Finding a target band gap among crystals that contain gallium

Among 10 crystals that contain gallium, one with a band gap of 2.3 eV ± 0.1 eV is to be found. rVV10 calculations in Quantum ESPRESSO are made for one candidate at a time. The crystal structures had been relaxed with PBE before these calculations. Already available for all candidates is the mean atomic mass, as listed below.

| candidate | structure | mean atomic mass (u) |
|---|---|---|
| AlGaIn2Te2S2 | C2 | 81 |
| GaAl3N4 | Pmm2 | 26 |
| Ga2PN | P3m1 | 46 |
| Sc2GaInN4 | Cmmm | 41 |
| GaIn3N4 | Pmm2 | 59 |
| GaCuS2 | I-42d | 49 |
| Ga3AsN2 | P3m1 | 52 |
| Ga3Sb2As | P3m1 | 88 |
| Al5GaN6 | Cm | 24 |
| AlGaSbP | Pmm2 | 62 |

For crystals that contain gallium, earlier results indicate that the band gap is mostly smaller when the mean atomic mass is higher. This trend was applied when selecting candidates.

A first calculation for AlGaSbP yields 0.2 eV. Too low a value is found, so the search moves to a lower mean atomic mass. For GaAl3N4, with 26 u, 2.3 eV is obtained. This crystal is therefore the one that was sought, and the search ends after two runs.